This entry searches for the biaxial strain in the (001) plane at which the volume per atom of SnO2 (rutile) is 12.21 Å³, allowing 0.02 Å³. Rigid-ion Morse calculations in LAMMPS supply the values. For reference, the settings that can be run are 0, +0.75, +1.5 and +2.25 %. Values in between cannot be computed directly.

The run at 0 % comes out at 11.97 Å³. So far the result is too low. It is known that stretching a crystal usually gives it more volume. That points to +0.75 % as the next setting, and it gives 12.09 Å³. A linear estimate from the last two points puts the target near +1.50 %. I run at +1.5 %, the closest setting, and get 12.22 Å³. This lies within the tolerance of the target, so the search ends here.